The aim is to find the thickness of a film with (110) faces at which the surface energy of AlN (rock salt) reaches 3.112 J/m², within 0.005 J/m². This is determined by calculations with PBE in GPAW. Calculations are available only at the following settings: 4.3, 7.2, 10.1 and 12.9 Å.

The first run, at 12.9 Å, gives 3.097 J/m².

At the extreme setting used first, the computed value is too low. The remaining settings lie on a single side, and 10.1 Å is taken next. It gives 3.109 J/m².

This value agrees with the target of 3.112 J/m² within the tolerance, so no further run is required.